Search among crystals of space group Fm-3m for a target elastic constant C44

This section searches 11 crystals of space group Fm-3m for an elastic constant C44 of 45 GPa ± 3 GPa. Calculations use PET-OMat-S in UPET 0.3.1, one candidate at a time. Earlier calculations give the following volume per atom for each candidate.

| candidate | volume per atom (Å³) |
|---|---|
| HfZn3 | 16.310 |
| K2PtCl6 | 27.872 |
| Sr2FeOsO6 | 12.532 |
| NiMoPb2O6 | 12.825 |
| AgPt7 | 15.740 |
| Au7Mo | 17.939 |
| K2ReCl6 | 28.313 |
| K2SiF6 | 15.649 |
| FeW3 | 14.805 |
| Pt7Sb | 16.240 |
| Li3Sb | 17.573 |

Among crystals of space group Fm-3m, a larger volume per atom has mostly gone with a lower elastic constant C44 in earlier results, and the search uses this. Candidate 1: AgPt7, result 78 GPa. Too high. Next candidate with a larger volume per atom: Au7Mo (17.939 Å³), result 20 GPa. A straight line through the last two results puts the target at a volume per atom of about 16.991 Å³. Of the candidates left, Li3Sb comes nearest, at 17.573 Å³, and it gives 45 GPa. The result matches 45 GPa, so this crystal is the one sought. The search ends after three runs.